Choice of the strain along [0001] under uniaxial stress for a given minimum direct gap of Sc2GaIn2N5 (R3m)

At which strain along [0001] under uniaxial stress does the minimum direct gap of Sc2GaIn2N5 (R3m) reach 1.35 eV, within 0.01 eV? We answer this with PBEsol calculations in VASP 6.6.1. Runs are possible only at 0, +1, +2 and +3 %.

At 0 %, the first run gives 1.41 eV.

The search started at an end of the range. That result is too high. The remaining settings all lie on one side. We run +1 % next and obtain 1.35 eV.

The target is met within the tolerance, and the search is complete.